# Which of the crystals of space group Pmm2 has the wanted density

Question: which of 8 crystals of space group Pmm2 has a density of 4.217 g/cm³, within 0.200 g/cm³? Density was calculated one candidate at a time with PBE in CP2K. Candidates with their known mean atomic mass:

| candidate | mean atomic mass (u) |
|---|---|
| SiSn | 73.4 |
| Sn2TeN | 94.8 |
| CoPtSiGe | 88.7 |
| AlBAsN | 31.7 |
| Ta2O5 | 63.1 |
| KYPt2As2 | 111.3 |
| ZrSi4Ge4SnC2 | 53.1 |
| AgIrWMo | 145.0 |

Among crystals of space group Pmm2, a higher mean atomic mass has mostly gone with a higher density in earlier results, so the search uses that.

Starting with ZrSi4Ge4SnC2, the density comes out as 4.517 g/cm³.

Above target, so the next candidate has a lower mean atomic mass: AlBAsN at 31.7 u. It gives 4.225 g/cm³.

That is close enough to 4.217 g/cm³ to be within the tolerance, so this crystal is the one sought.